We looked for a crystal with an effective electron mass of 2.75 mₑ, give or take 0.10 mₑ, among 14 single layers. Candidates were calculated one by one with PBE in CP2K 2026.2.

The band gap of every candidate is already known from earlier calculations:

```
candidate  band gap (eV)
Bi4Sb2Te9            0.7
WO2                  1.4
Bi4Sb2Se9            0.6
GaN                  2.1
Bi4Sb2S9             0.7
Ge5SnO6              2.7
Sn2SeS               1.2
YBiI6                2.9
Sr5SnO6              1.0
InBCO                0.8
ScBCO                0.4
LuBiI6               2.9
CdPbBr4              2.9
LaBiI6               3.0
```

Among single layers, a larger band gap has mostly gone with a larger effective electron mass in earlier results, and the search uses that as a guide.

The search begins with LaBiI6, at 6.36 mₑ.

Too high. We move to a smaller band gap and try InBCO (0.8 eV), which gives 0.52 mₑ.

The last two results, joined by a straight line, point to a band gap near 1.6 eV. Of the remaining crystals, WO2 fits best (1.4 eV). Its result is 0.37 mₑ.

With WO2, the result moved away from the target instead of toward it. The band gap isn't all that counts, so we go on with the search. Since that is too low, we pick YBiI6, whose band gap is larger at 2.9 eV. Its result is 2.71 mₑ.

So this is the crystal we were looking for.